For Hf2N2O (C2/m), the biaxial strain in the (001) plane is sought at which the band gap equals 2.169 eV, within 0.006 eV. Calculations with MS2, carried out in VASP, provide the answer. The crystal structures had previously been relaxed with r2SCAN, and these calculations were made on the relaxed structures. The available settings are restricted to -2, -1, 0, +1 and +2 %, and no intermediate values can be computed.

At -2 %, the starting point, the result is 2.061 eV. The search began at a setting at the edge of the range, where the value proved too low. This leaves settings on a single side, of which 0 % comes next. Its result is 2.165 eV. It agrees with the target of 2.169 eV within the tolerance, which concludes the search.